# Finding the right strain along [0001] under uniaxial stress for a chosen density in LiNbO3 (R3c)

The goal is a density of 4.52 g/cm³ for LiNbO3 (R3c), give or take 0.01 g/cm³. The question is what strain along [0001] under uniaxial stress gets there. We use PBE calculations in VASP to find out. Runs were possible at a fixed set of settings only. These were -1.2, 0, +1.2 and +2.4 %.

The search begins at -1.2 %, with a result of 4.54 g/cm³. The current value is too high. Here the physics helps, since stretching a crystal usually lowers its density. The next setting is therefore +1.2 %. It gives 4.49 g/cm³.

A linear estimate puts the target at roughly -0.2 %. We try 0 %, the nearest setting, and get 4.52 g/cm³. The target is reached at 0 %, where the result is 4.52 g/cm³.

For reference, the table shows each run from the search above, in the order they were made.

| strain (%) | density (g/cm³) |
|---|---|
| -1.2 | 4.54 |
| 1.2 | 4.49 |
| 0 | 4.52 |